Finding the pressure that gives MgGeO3 (R-3) the wanted band gap

So, for MgGeO3 (R-3), we're looking for the pressure where the band gap comes out at 4.580 eV, within 0.030 eV. Each run is an LDA calculation in Quantum ESPRESSO. Our options for the calculation are 0, 4, 8 and 12 GPa. Any answer has to be one of these.

Our first run is at 0 GPa, and it returns 4.208 eV. Because the first run used an extreme setting and undershot, every remaining candidate lies on the same side. Next up is 8 GPa, and it comes out at 4.589 eV. Here the result is inside the tolerance, and the search is done after two runs. To get exactly 4.580 eV, interpolation between the runs suggests about 7.81 GPa.